# Search for a given minimum direct gap among crystals that contain aluminium

Which of 9 crystals that contain aluminium has a minimum direct gap of 0.781 eV, within a tolerance of 0.060 eV? To answer this, the minimum direct gap is computed for each candidate in turn with PBEsol in VASP 6.6.1. Previous calculations have established the formation energy of each candidate, and these values are summarized in the table.

| candidate | formation energy (eV/atom) |
|---|---|
| Al2SnPbO6 (I-42m) | -2.1129 |
| ZnAlGaSe4 (I-4) | -0.7039 |
| ScAlGa2Se6 (R3) | -0.7940 |
| YScAl2N4 (P2/m) | -1.5145 |
| Al2Ga2B3As7 (I-4m2) | -0.0359 |
| ScAlGaInN4 (Imma) | -0.7973 |
| AlGa5As4P2 (R3) | -0.3502 |
| NaLaTaAlO6 (F-43m) | -3.0470 |
| AlGaCu2S4 (I-4) | -0.7271 |

Among crystals that contain aluminium, previous calculations indicate that a higher formation energy generally accompanies a smaller minimum direct gap. The search is directed accordingly. The initial candidate, ZnAlGaSe4, gives a value of 1.884 eV. This result is too high, so a crystal with a higher formation energy is taken next: Al2Ga2B3As7, whose formation energy is -0.0359 eV/atom. It gives 0.556 eV. According to a straight line through the two most recent results, the target corresponds to a formation energy of about -0.1491 eV/atom. The candidate closest to this value is AlGa5As4P2, with -0.3502 eV/atom, and it produces 0.820 eV. This crystal thus satisfies the condition of the search, which ends here.